**Tuning the strain normal to the plane of GaInAsN (P3m1) by means of the biaxial strain in the (11-20) plane**

Target: a strain normal to the plane of 0.45 % for GaInAsN (P3m1), within 0.08 %. The setting varied is biaxial strain in the (11-20) plane, and each run is carried out with PBEsol in Quantum ESPRESSO. Runs are possible at -1, -0.5, +0.5 and +1 % and at no other setting.

Starting at +0.5 % gives a value of -0.42 %. At this point the result is too low. It is known that a crystal that is stretched in a plane usually gets thinner across it, so the search moves to -0.5 %, obtaining 0.44 %. As this falls within the tolerance, the search is complete after two runs.